Here the aim is to adjust the share of Ru replaced by Ni until the mean nearest-neighbour distance of AlRu (CsCl type) comes within 0.01 Å of 2.52 Å. Each run is a calculation with LDA in Quantum ESPRESSO. The available settings are limited to 0, 33.3, 66.7 and 100 %, and the answer must be sought among these.

The first run, at 66.7 %, gives 2.48 Å.

We are below the target, and from one result we cannot yet tell the direction. We therefore calculate at 100 % as well, with the result 2.45 Å.

A linear estimate from the last two runs places the target near 22 %. The closest setting we can use is 33.3 %, and there the result is 2.50 Å.

A straight line through the last two results reaches the target at about 7 %. The nearest available setting is 0 %, which gives 2.56 Å.

The results for 0 % and 33.3 % bracket the target of 2.52 Å, and there is no setting between them. Neither result lies within the tolerance. The best we can report is 33.3 %, which gives 2.50 Å, together with a linear estimate of about 22 % for the setting that would meet the target.